### Setting the mean nearest-neighbour distance of Ir (fcc) by adjustment of the pressure

Calculations with LAMMPS, using MEAM, are employed to determine the pressure at which the mean nearest-neighbour distance of Ir (fcc) equals 2.709 Å to within 0.001 Å. Calculations are, however, available only at 0, 2.5, 5 and 7.5 GPa, so the answer must be drawn from these settings alone.

At 0 GPa, the calculation yields 2.715 Å. Because pressure usually brings the atoms closer together, a value that is too high indicates which side of the range to explore. The next run, at 5 GPa, yields 2.704 Å. Drawing a straight line through the two most recent results, one expects the target at roughly 2.7 GPa. At 2.5 GPa, the nearest available setting, the value is 2.709 Å. With the target met to within the tolerance, nothing further is required.